The task is to find the pressure that brings the mean nearest-neighbour distance of SiGeO4 (P321) to 1.6589 Å, within 0.0009 Å, using r2SCAN in VASP. The runs available to us cover 0, 3, 6 and 9 GPa, and nothing in between.

First we try 3 GPa, which gives 1.6526 Å. With the value too low, and given that pressure usually brings the atoms closer together, the next setting to try is 0 GPa. It gives 1.6592 Å. That is within the tolerance, so we stop.